### Identifying a candidate with the required minimum direct gap among crystals of two elements

This section searches 8 crystals of two elements for one with a minimum direct gap of 4.074 eV within 0.100 eV. Each candidate's minimum direct gap is calculated in turn with vdW-DF-cx, using Quantum ESPRESSO. The candidates, with their previously known mean atomic masses, are these:

\begin{tabular}{lrr}
\hline
candidate & structure & mean atomic mass (u) \\
\hline
CaO & rock salt & 28.04 \\
NaI & rock salt & 74.95 \\
BN & P-6m2 & 12.41 \\
GaS & R-3m & 50.89 \\
ZnS & P6\_3mc & 48.72 \\
MoS2 & P6\_3/mmc & 53.36 \\
CdS & P6\_3mc & 72.23 \\
WS2 & P6\_3/mmc & 82.65 \\
\hline
\end{tabular}

Among crystals of two elements, a higher mean atomic mass has mostly gone with a smaller minimum direct gap in earlier results. This trend is used to choose which candidate to try.

The first candidate is GaS, whose minimum direct gap comes out at 1.489 eV. The value falls short of the target, so the next candidate should have a lower mean atomic mass. CaO, at 28.04 u, gives 4.010 eV. That matches the target of 4.074 eV to within tolerance, so this crystal is the one sought, found after two runs.